Calculations with rigid-ion Morse in LAMMPS 22 Jul 2025 were used to find the biaxial strain in the (001) plane that brings the in-plane stress of Mg2Zn3O5 (Cm) to -1.555 GPa within 0.300 GPa. Within this data set, the setting takes the values -2.4, -1.2, +1.2 and +2.4 % only.

The initial calculation at +2.4 % yields 2.228 GPa. It is known that more stretching needs more tensile stress. As the value so far is too high, the next run used +1.2 % and yielded 1.228 GPa. From a straight line through the previous two runs, the target is expected at about -2.1 %. The next run was therefore made at -2.4 % and gives -2.954 GPa. A linear estimate based on the last two runs gives about -1.2 %. Of the available settings, -1.2 % is closest. It yields -1.413 GPa. This is within the tolerance, and the search ends after four runs.